We want the strain along [001] under uniaxial stress at which Rh2IrSn (I4/mmm) has a density of 13.57 g/cm³. A deviation of up to 0.01 g/cm³ is acceptable. The calculations use PBE in SIESTA. The calculations are limited to the settings 0, +1.2, +2.4 and +3.6 %.

A first calculation at +2.4 % yields 13.52 g/cm³. We have a value that is too low. It is known that stretching a crystal usually lowers its density. That points the search toward +1.2 %. With +1.2 % we obtain 13.57 g/cm³. That is close enough to 13.57 g/cm³. No further run is needed.